To answer at which biaxial strain in the (001) plane the volume per atom of In4SbAs2P (Pmm2) reaches 30.065 Å³ within 0.070 Å³, runs with PET-OMat-S in UPET 0.3.1 are carried out. Only the settings -2.4, -1.2, 0, +1.2 and +2.4 % were available for the runs.

With 0 % as the first setting, the result is 30.398 Å³. It is known that stretching a crystal usually gives it more volume. With the present value too high, the next run therefore uses -1.2 %, which yields 30.057 Å³. Here the tolerance is met, and the search stops after two runs in total.